**Screening crystals that contain silicon for a target effective electron mass**

The goal is to find, among 8 crystals that contain silicon, a crystal with an effective electron mass of 0.608 mₑ. A deviation of 0.090 mₑ is accepted. The effective electron mass of each candidate is computed separately with r2SCAN in the unnamed code. For each candidate, the band gap is already available from earlier calculations. These values are collected in the following table.

| candidate | structure | band gap (eV) |
|---|---|---|
| ZnSiPbSe4 | I-4 | 1.3 |
| Si2GeCO8 | C2 | 5.5 |
| YNbSiGeO8 | I-4m2 | 3.3 |
| Zn3Si2GeP6 | C2 | 0.9 |
| SiGe2SnO8 | Cmm2 | 2.7 |
| AgSiBO4 | I-4 | 3.1 |
| Si2SnN4 | Pm | 2.6 |
| Ti2SiGeO8 | I-4m2 | 3.1 |

Earlier results for crystals that contain silicon show that those with a larger band gap mostly have a larger effective electron mass. This trend guides the choice of candidates.

We start with YNbSiGeO8. The calculation gives 2.651 mₑ. This is too high. A crystal with a smaller band gap is next: Zn3Si2GeP6, with 0.9 eV. It gives 0.216 mₑ. A straight line through the last two results puts the target at a band gap of about 1.3 eV. Of the crystals left, ZnSiPbSe4 comes nearest with 1.3 eV, and it gives 0.554 mₑ. The tolerance is met by this crystal. The search took three runs in total.